## A target volume per atom for Nb3AlPtMo3 (R3): search over the strain along [0001] under uniaxial stress

The volume per atom of Nb3AlPtMo3 (R3) is to be brought to 16.07 Å³, within 0.01 Å³. The required strain along [0001] under uniaxial stress is found by runs with PET-OMAD-S, done in UPET 0.3.1. Available settings: -2, -1, 0, +1 and +2 %. No other settings can be run.

The search is started at 0 %. The result is 15.97 Å³. +2 % is chosen next. The reason is that the current value is too low and stretching a crystal usually gives it more volume. The run at +2 % gives 16.08 Å³. The target of 16.07 Å³ is therefore reached within the tolerance. The search stops here. The exact target, 16.07 Å³, is expected at about +1.82 % by interpolation between the runs.